At what thickness of a film with (110) faces does the minimum direct gap of ZnSe (zinc blende) reach 2.002 eV, within 0.010 eV? Calculations with PBEsol in SIESTA answer this. Runs are possible only at 6.1, 8.1, 10.1 and 12.2 Å.

The first run, at 6.1 Å, gives 2.210 eV.
The value from the first run is too high. That run used an extreme setting, so every remaining setting lies on one side. We try 10.1 Å next and get 2.001 eV.
This is within the tolerance. The search ends.